The question is which of 13 films that contain zinc has an ionisation energy of 6.903 eV, within 0.090 eV. The ionisation energy is calculated with PBE0@PBE in GPAW, one candidate at a time. The crystal structures had been relaxed with PBE before these calculations.

Earlier calculations give the band gap for every candidate. The table lists them.

```
candidate         crystal structure                     film  band gap (eV)
ZnSiN2(11-20)                  P3m1                    9.2 Å           3.18
MgZnSe2(10-10)               P6_3mc                    7.2 Å           3.49
ZnCdSe2(11-20)                 P3m1                    6.3 Å           3.44
ZnTe(10-10)                wurtzite                    7.5 Å           3.26
Mg3Zn2O5(001)                  Immm                   22.7 Å           3.64
ZnCdTe2(11-20)                  R3m                    6.8 Å           2.99
ZnCd2Te2S(010)                   Cm                    6.6 Å           3.13
Li2ZnCdP2(11-20)                R3m                    4.2 Å           2.81
Zn3TeSe2(10-10)                   –  10 Å, Te at the surface           2.65
SrZnPF(100)                  P4/nmm                    4.0 Å           2.81
ZnSe(10-10)                       –  10 Å, Se at the surface           3.35
Li3Zn2SbO6(010)                C2/m                    9.2 Å           4.82
Zn2CdO3(010)                   Imm2                   20.4 Å           2.29
```

Among films that contain zinc, a larger band gap mostly goes with a higher ionisation energy. Earlier results show this. The search uses it as a guide.

The first calculation is for Mg3Zn2O5(001). The result is 7.559 eV.

The last result is too high. A crystal with a smaller band gap is next. This is ZnSiN2(11-20), with a band gap of 3.18 eV. It gives 6.549 eV.

The last two results define a straight line. It reaches the target near a band gap of 3.34 eV. ZnSe(10-10) is the nearest candidate left, at 3.35 eV. It gives 6.784 eV.

By a straight line through the last two points, the target needs a band gap of about 3.44 eV. Of the remaining crystals, ZnCdSe2(11-20) is closest with 3.44 eV. It yields 6.885 eV.

The tolerance is met. This crystal is the result of the search.